Which pressure gives GaB5As2N4 (P3m1) the wanted density

This search looks for the pressure at which the density of GaB5As2N4 (P3m1) comes to 4.61 g/cm³, within 0.03 g/cm³, using LDA in CP2K. The search is limited to the settings 0, 2, 4 and 8 GPa.

At 0 GPa, the first calculation yields 4.10 g/cm³. The value so far is too low. Since pressure raises the density, the search moves to 4 GPa, which gives 4.43 g/cm³. The last two runs, joined by a straight line, point to roughly 6.2 GPa. At 8 GPa, the nearest available setting, the result is 4.63 g/cm³. The result matches the target of 4.61 g/cm³ within the tolerance, and the search stops after three runs.